We want the volume per atom of AlInSbP (P3m1) at 28.55 Å³, within 0.05 Å³. Calculations with PET-OMat-S in UPET 0.3.1 tell us which biaxial strain in the (10-10) plane achieves this. We restrict the search to -1, 0, +1 and +2 %, since these are the only settings at which a run is possible.

Our first setting is 0 %. It gives 27.95 Å³. The value so far is too low. Since stretching a crystal usually gives it more volume, we move to +2 %, which gives 28.57 Å³. We are now within the tolerance, so no further run is needed. The search takes two runs in total. If we interpolate between the runs, exactly 28.55 Å³ lies at about +1.94 %.